**Worked example: finding the strain along [0001] under uniaxial stress at which Na4HgP2 (R-3m) reaches a chosen minimum direct gap**

We want the strain along [0001] under uniaxial stress that brings the minimum direct gap of Na4HgP2 (R-3m) to 1.754 eV, with a tolerance of 0.010 eV. To find it, we run calculations with HSE06@PBE in GPAW at several settings. A relaxation with PBEsol provided the crystal structures for these calculations. Keep in mind that results can be obtained for -1.5, -0.75, 0, +0.75 and +1.5 % only, so those are the settings we can check.

At 0 %, the first calculation gives 1.804 eV. The value is above the target, but a single run does not show the direction. A second run at -1.5 % gives 1.910 eV. Drawing a straight line through the last two points, we expect the target near +0.71 %. We run the closest setting, +0.75 %, and get 1.749 eV. We are within the tolerance now, and the search stops.

For reference, here are all the runs from this exercise, in the order they were carried out.

| strain (%) | minimum direct gap (eV) |
|---|---|
| 0 | 1.804 |
| -1.5 | 1.910 |
| 0.75 | 1.749 |